The task was to identify which of 8 films with (010) faces that contain oxygen has an electron affinity of 3.20 eV within 0.09 eV. The electron affinity was computed successively for individual candidates with PBEsol in Quantum ESPRESSO.

The following table gives the mean nearest-neighbour distance of the candidates, taken from earlier calculations.

```
candidate	crystal structure	film	mean nearest-neighbour distance (Å)
TaVO5(010)	P2_1/m	7.4 Å	1.77
CsSO2F(010)	Pnma	12.6 Å	1.85
MgZn3O4(010)	Cm	6.5 Å	1.90
Li2HfO3(010)	C2/c	8.9 Å	1.94
MgZnO2(010)	Cm	6.5 Å	1.91
La2MgTiO6(010)	P2_1/c	8.4 Å	2.02
HfMoO5(010)	Cm	3.8 Å	1.85
Nb2O5(010)	Pmmn	12.9 Å	1.86
```

Earlier results establish a tendency within films with (010) faces that contain oxygen: those with a larger mean nearest-neighbour distance mostly have a smaller electron affinity. The candidates were chosen with this in mind.

1. The search started with MgZn3O4(010), whose electron affinity comes out as 4.13 eV.
2. With the value above the target, the search moved to Li2HfO3(010), a crystal with a larger mean nearest-neighbour distance (1.94 Å), which gives 2.32 eV.
3. Linear estimation from the two most recent results points to a mean nearest-neighbour distance of about 1.92 Å. Among the remaining crystals, MgZnO2(010), with 1.91 Å, is closest and gave 3.59 eV.

The search concluded without a match. On the basis of the results obtained and the rule that guided the selection, the desired crystal should have a mean nearest-neighbour distance between 1.91 Å and 1.94 Å, but none of the untried candidates falls within this interval. The closest result was that of MgZnO2(010), at 3.59 eV.